A chosen minimum direct gap for SiC (wurtzite), reached by varying the biaxial strain in the (0001) plane

We look for the biaxial strain in the (0001) plane that brings the minimum direct gap of SiC (wurtzite) to 5.84 eV (tolerance 0.01 eV), calculating with B3LYP in Quantum ESPRESSO. The geometries used here had been relaxed with PBEsol first. Calculations can be done at -1, -0.5, 0, +0.5 and +1 % and at no other setting.

Run one is at 0 % and yields 5.69 eV. That falls short of the target. A second run at -0.5 % should show the direction, and it gives 5.76 eV. The last two runs, joined by a straight line, point to about -1.07 %. So the next run is at -1 %, the nearest setting available, and it gives 5.84 eV. This meets the target, and we stop.

The table below lists every run so far, earliest first.

```
strain (%)  minimum direct gap (eV)
0                              5.69
-0.5                           5.76
-1                             5.84
```